This search looks for the biaxial strain in the plane normal to [001] that brings the pressure of MgB2 (P6/mmm) to 6.7 GPa, with a tolerance of 0.8 GPa, using PBEsol calculations run in the unnamed code. Only the settings -3, -2.5, -2, -1.5, -1, -0.5, +0.5, +1, +1.5, +2, +2.5 and +3 % were available for the runs.

A first calculation at -3 % gives a value of 11.1 GPa. With the value too high, the choice of the next setting follows from the fact that stretching a crystal lowers the pressure in it. Accordingly, -1 % is tried next, and it yields 3.4 GPa. From a straight line through the latest two values, the target falls at roughly -1.86 %. Running the nearest setting, -2 %, gives 7.1 GPa. The search is therefore complete after three runs.

The table below lists all runs described above, in the order in which they were made.

| strain (%) | pressure (GPa) |
|---|---|
| -3 | 11.1 |
| -1 | 3.4 |
| -2 | 7.1 |